**Selecting among crystals of three elements by shear modulus**

The aim was to identify which of 12 crystals of three elements had a shear modulus of 56 GPa within 2 GPa. Candidates were calculated one after the other with SevenNet-0 in SevenNet.

Earlier calculations had provided the volume per atom for every candidate, as summarised in the following table.

```
candidate             volume per atom (Å³)
Nb2SiS (Imm2)                       16.487
HfVN2 (P4/mmm)                      10.519
MnCuTe2 (R-3m)                      21.797
Na3I2Cl (C2/c)                      30.762
Ta2VN3 (P-6)                        11.007
MnZnS2 (R3m)                        21.145
Ge3Se5O (P1)                        26.723
TaCo2Ni (R-3m)                      12.120
Ga2Se2S (Cm)                        24.892
KInRh (half-Heusler)                26.525
HfNiSi2 (Pmn2_1)                    14.133
HgSbSe2 (R-3m)                      25.923
```

Previous results on crystals of three elements showed the volume per atom and the shear modulus mostly moving in opposite directions, those with a larger volume per atom having a lower shear modulus. This guided the search.

We began with Na3I2Cl, which gave 8 GPa. As the result was too low, HfNiSi2 followed, with a smaller volume per atom of 14.133 Å³. It gave 43 GPa. The value lay below the target, and the search moved to a smaller volume per atom. The candidate HfVN2, with a volume per atom of 10.519 Å³, gave 57 GPa. This crystal was therefore identified as the one sought, and the search ended after three runs.